## The lattice parameter a of crystals of space group P4_2/mbc and how to select by it

Which of 12 crystals of space group P4_2/mbc has a lattice parameter a of 8.535 Å, to within 0.020 Å? We calculate the lattice parameter a for one candidate at a time, using PBE+U in VASP 6.6.1.

The mean atomic mass is already known for every candidate and is listed in the table below.

| candidate | mean atomic mass (u) |
|---|---|
| VPd2O4 | 46.83 |
| NiAs2O4 | 38.93 |
| NiSb2O4 | 52.32 |
| CoSb2O4 | 52.35 |
| CoBi2O4 | 77.27 |
| NiBi2O4 | 77.24 |
| VGe2O4 | 37.17 |
| FeSb2O4 | 51.91 |
| VPb2O4 | 75.62 |
| CoP2O4 | 26.41 |
| CoAs2O4 | 38.97 |
| MnSb2O4 | 51.78 |

For crystals of space group P4_2/mbc, earlier results indicate that mean atomic mass and lattice parameter a mostly rise together: those with a higher mean atomic mass tend to have a larger lattice parameter a. We let this steer the search.

The search opens with VPd2O4, whose lattice parameter a is 7.515 Å.

The value lies below the target, so the next candidate should have a higher mean atomic mass. We take CoBi2O4, with 77.27 u, and obtain 8.527 Å.

With this result the search ends, since the crystal matches the target of 8.535 Å.